**Selection of a crystal by net spin moment per atom from crystals of space group Cmmm that contain copper**

To identify which of 16 crystals of space group Cmmm that contain copper reaches a net spin moment per atom of 0.88 μB, within 0.05 μB, the candidates are calculated in turn with PBEsol in VASP.

The mean nearest-neighbour distance of each candidate is known from earlier calculations and is listed below.

```
candidate,mean nearest-neighbour distance (Å)
La4NiCuO8,2.17
MnCuF4,1.98
Ni3Cu,2.46
Ta2CuO6,1.95
Fe2CoCu,2.49
ZnCuF4,1.99
MnCu3,2.55
InCuF4,2.12
CrCu5,2.53
NiCuCl4,2.30
La4CuPtO8,2.20
MgCuF4,1.98
MnCu5,2.54
Mg5CuO6,2.09
Co3Cu,2.46
Co3Cu2Pt,2.43
```

Earlier results for crystals of space group Cmmm that contain copper indicate that a larger mean nearest-neighbour distance mostly comes with a larger net spin moment per atom, and the candidates are chosen with this in mind.

The first candidate is CrCu5, for which a net spin moment per atom of 0.61 μB is obtained. As the value is too low, MnCu3 is calculated next, its mean nearest-neighbour distance being larger at 2.55 Å. The result is 0.89 μB. The target is met by this crystal, so no further candidates are examined.